Target band gap of SiGe (wurtzite): scan over thickness of a hydrogen-capped film with (10-10) faces

The band gap of SiGe (wurtzite) was to be brought to 0.92 eV, within 0.02 eV, by choice of the thickness of a hydrogen-capped film with (10-10) faces. The runs used SCAN in VASP. The crystal structures had been relaxed with PBEsol beforehand. No runs were possible between or beyond the listed settings, which were 6.8, 10.2, 13.6 and 16.9 Å.

A first run at 10.2 Å gave 1.05 eV. The value was too high. With only one run, the direction was unknown, so a second run followed at 16.9 Å, giving 0.86 eV. Since the target fell between the runs at 10.2 Å and 16.9 Å, 13.6 Å was tried next and gave 0.93 eV. With this the target was reached within the tolerance. The search took three runs in total.